Using rSCAN in VASP, we work through 13 crystals that contain arsenic, one at a time, in search of a band gap of 0.609 eV within 0.040 eV. We use crystal structures that were relaxed beforehand with PBE. The mean atomic mass of each candidate is already known and appears in the following table.

| candidate | structure | mean atomic mass (u) |
|---|---|---|
| Al2SbAs | R3m | 63 |
| In2AsP | P-4m2 | 84 |
| CaV2As2 | P-3m1 | 58 |
| In5AsP4 | R3m | 77 |
| Ga2In3SbAsP3 | Pm | 77 |
| In2SbAs | R3m | 107 |
| Ga2SbAs | R3m | 84 |
| Al5As3P2 | R3m | 42 |
| AlGa2As3 | P3m1 | 65 |
| AlGaSbAs | R3m | 73 |
| Pb4As | I4/mmm | 181 |
| AlGa2Sb2As | Imm2 | 81 |
| CaPd2As2 | I4/mmm | 81 |

For crystals that contain arsenic, earlier results link a higher mean atomic mass to a mostly smaller band gap, and the search relies on this link. We calculate AlGa2Sb2As first and obtain 0.369 eV. Since the result is too low, the next candidate has a lower mean atomic mass. We choose AlGa2As3 (65 u) and obtain 0.884 eV. A straight line through the last two results puts the target at a mean atomic mass of about 74 u. Of the remaining candidates, AlGaSbAs comes closest, with 73 u, and gives 0.629 eV. This crystal is the one the search looks for, so it ends here.